Screening gallium-doped crystals for a specified maximum gap near the Fermi level

Of 12 gallium-doped crystals, which reaches a maximum gap near the Fermi level of 0.496 eV, within 0.100 eV? Calculations with r2SCAN in VASP answer this, one candidate at a time.

The table gives the distance to the site's neighbours of every candidate from earlier calculations.

| candidate | crystal structure | defect | mean distance to neighbours (Å) |
|---|---|---|---|
| Cs2SiF6 | Fm-3m | Ga-doped, cell of 36 atoms | 1.90 |
| Si3Ge | P-4m2 | Ga-doped, cell of 32 atoms | 2.39 |
| MgCuO2 | P2_1/m | Ga-doped, cell of 32 atoms | 1.94 |
| Sr2SiCN4 | C2/m | Ga-doped, cell of 32 atoms | 1.73 |
| Si3Sn | R3m | Ga-doped, cell of 28 atoms | 2.39 |
| AlIn3Sb2P2 | Cm | Ga-doped, cell of 32 atoms | 2.53 |
| Cu2O | Pn-3m | Ga-doped, cell of 24 atoms | 2.18 |
| BaAl2Sb2O7 | R32 | Ga-doped, cell of 48 atoms | 1.84 |
| ZrSiC2 | P3m1 | Ga-doped, cell of 32 atoms | 2.11 |
| YSc2InN4 | Pmmm | Ga-doped, cell of 32 atoms | 2.23 |
| AlInSbAs | R3m | Ga-doped, cell of 28 atoms | 2.60 |
| SnSiO4 | P-42_1m | Ga-doped, cell of 24 atoms | 1.98 |

The choice is guided by earlier results for gallium-doped crystals: a larger distance to the site's neighbours usually comes with a smaller maximum gap near the Fermi level.

The first candidate is Ga-doped Cu2O, with a maximum gap near the Fermi level of 0.706 eV. The value lies above the target, so Ga-doped YSc2InN4 is chosen for its larger distance to the site's neighbours, 2.23 Å. It yields 1.055 eV. Contrary to the rule of thumb, the result for Ga-doped YSc2InN4 moved away from the target, which shows that distance to the site's neighbours is not all that counts. Since that is too high, we pick Ga-doped Si3Ge, whose distance to the site's neighbours is larger at 2.39 Å. Its result is 0.483 eV. This meets the target within the tolerance, so the search ends here with this crystal.